# How the share of In replaced by Ga controls the film height of InTe (single layer)

We seek the share of In replaced by Ga at which InTe (single layer) has a film height of 5.52 Å. A deviation of 0.01 Å is accepted. The film height is calculated with r2SCAN, using the unnamed code. Only the settings 0, 25, 50, 75 and 100 % can be computed. Values between them are not available.

The first run, at 50 %, gives 5.29 Å. This is too low. One run does not show which way to go. A second run is therefore made at 25 %. It gives 5.52 Å. This lies within the tolerance of the target, so the search ends.